## Screening films with (0001) faces for a target surface energy

One candidate at a time, LDA calculations in VASP give the surface energy of 9 films with (0001) faces, until one reaches 0.64 J/m² within 0.07 J/m². The mean nearest-neighbour distance of each candidate is known from earlier calculations:

```
candidate      crystal structure    film  mean nearest-neighbour distance (Å)
Ag3AuS2(0001)                R32   5.5 Å                                2.281
Bi(0001)                    R-3m   7.7 Å                                3.048
In3Ni2(0001)               P-3m1  10.5 Å                                2.592
Pb(0001)                     hcp   8.8 Å                                3.410
Ge(0001)                     hcp  12.5 Å                                2.890
Gd2O3(0001)                P-3m1  11.5 Å                                2.281
Ni(0001)                     hcp  11.9 Å                                2.411
Ti3Sn(0001)             P6_3/mmc   9.4 Å                                2.743
Ti(0001)                     hcp  11.3 Å                                2.712
```

For films with (0001) faces, earlier results show that a larger mean nearest-neighbour distance mostly goes with a lower surface energy, and the choice of candidates follows this.

The first candidate is Ti3Sn(0001), with a surface energy of 1.80 J/m².

Since the value exceeds the target, Pb(0001) follows, with a larger mean nearest-neighbour distance (3.410 Å) and a result of 0.54 J/m².

The result is too low. Next is Bi(0001), whose mean nearest-neighbour distance is smaller (3.048 Å), giving 0.34 J/m².

The result for Bi(0001) moved away from the target, against the rule of thumb, so the mean nearest-neighbour distance does not decide alone. The search continues. Since the value falls short of the target, Ge(0001) follows, with a smaller mean nearest-neighbour distance (2.890 Å) and a result of 0.66 J/m².

This lies within tolerance, so this crystal is the one sought.